We're looking among 10 crystals of space group C2/m that contain nitrogen for one with a band gap of 0.86 eV, to within 0.04 eV. We work through them one by one, using AM05 in Quantum ESPRESSO. For the structures, we started from ones relaxed with PBEsol.

For guidance, this is the known mean atomic mass of each candidate:

```json
[
  {"candidate": "YAl2InN4", "mean atomic mass (u)": 39.21},
  {"candidate": "Hf2TiN3", "mean atomic mass (u)": 74.48},
  {"candidate": "Hf4Cr3N7", "mean atomic mass (u)": 69.14},
  {"candidate": "Sc2InN3", "mean atomic mass (u)": 41.13},
  {"candidate": "Zr4Cr3N7", "mean atomic mass (u)": 44.21},
  {"candidate": "Sr2HfSnN4", "mean atomic mass (u)": 66.06},
  {"candidate": "Ta2Ru2CN3", "mean atomic mass (u)": 77.26},
  {"candidate": "YSc2InN4", "mean atomic mass (u)": 43.71},
  {"candidate": "Sr2ZrHfN4", "mean atomic mass (u)": 62.62},
  {"candidate": "Ta2Nb2CN3", "mean atomic mass (u)": 75.22}
]
```

In crystals of space group C2/m that contain nitrogen, the trend from earlier results is that the band gap is mostly smaller where the mean atomic mass is higher. We'll let that guide the choice.

We begin with Hf4Cr3N7 and get a band gap of 0.00 eV. Too low. Next is Zr4Cr3N7, whose mean atomic mass is lower at 44.21 u, and it gives 0.00 eV. This is too low. A crystal with a lower mean atomic mass is next. This is YAl2InN4, with a mean atomic mass of 39.21 u. It gives 1.87 eV. A straight line through the last two results puts the target at a mean atomic mass of about 41.91 u. The closest remaining candidate is Sc2InN3, at 41.13 u, and it gives 1.03 eV. The value being too high, the search turns to YSc2InN4, which has a higher mean atomic mass (43.71 u). Its calculated value is 0.86 eV. This crystal fits, and the search ends after five runs.